### Search over biaxial strain in the (001) plane for a chosen mean nearest-neighbour distance of Sc2AsPO8 (I-4m2)

I search for the biaxial strain in the (001) plane that gives Sc2AsPO8 (I-4m2) a mean nearest-neighbour distance of 1.721 Å (tolerance 0.001 Å), calculating with PET-OMat-S in UPET. My calculations are restricted to -1.5, -0.75, 0, +0.75 and +1.5 %, so the answer has to come from those runs.

Starting point: 0 %, giving 1.726 Å.

Stretching a crystal usually moves its atoms apart. With the current value too high, that points me to -0.75 %, and the run there gives 1.721 Å. Close enough to 1.721 Å. I stop the search after two runs.